Matching a desired Fermi velocity within crystals of space group I4/mmm

To find which of 10 crystals of space group I4/mmm has a Fermi velocity of 2.98 ×10⁵ m/s within 0.20 ×10⁵ m/s, calculations with rSCAN in VASP were carried out candidate by candidate. The geometries were taken from an earlier relaxation with PBEsol. The following table gives the known mean atomic mass of every candidate.

```
candidate  mean atomic mass (u)
HfPd2                     130.4
ZrPd2                     101.4
Mn3Ga                      58.6
CrCo2                      56.6
VNi3                       56.8
LuAg2                     130.2
Mn3Sn                      70.9
ScAg2                      86.9
YAg2                      101.5
BePd2                      74.0
```

The selection was guided by earlier results for crystals of space group I4/mmm, in which a higher mean atomic mass is mostly accompanied by a higher Fermi velocity.

The calculation for BePd2, taken first, gave 8.82 ×10⁵ m/s.

This result is too high, so a candidate with a lower mean atomic mass was taken next: CrCo2, with a mean atomic mass of 56.6 u. It gave 2.81 ×10⁵ m/s.

With this, the sought crystal was found after two runs in total.